This entry records a search for the biaxial strain in the (001) plane at which HgCdSe2 (P-4m2) has a strain normal to the plane of 1.35 %, to within 0.10 %. All runs use PBE in Quantum ESPRESSO. It should be recorded that runs were possible at -1, -0.5, +0.5 and +1 % and at no other settings.

Starting at +1 %, the calculation yielded −1.49 %. Given that a crystal that is stretched in a plane usually gets thinner across it, a value that is too low indicates on which side the next setting should lie. Accordingly, −0.5 % was chosen and gave 0.70 %. The last two results, joined by a straight line, indicate roughly −0.95 %. At −1 %, the closest setting, the result was 1.38 %. This result falls within the accepted tolerance around the target of 1.35 %. No further setting was tested.

For reference, all runs are collected in the following table in chronological order.

| strain (%) | normal strain (%) |
|---|---|
| 1 | −1.49 |
| −0.5 | 0.70 |
| −1 | 1.38 |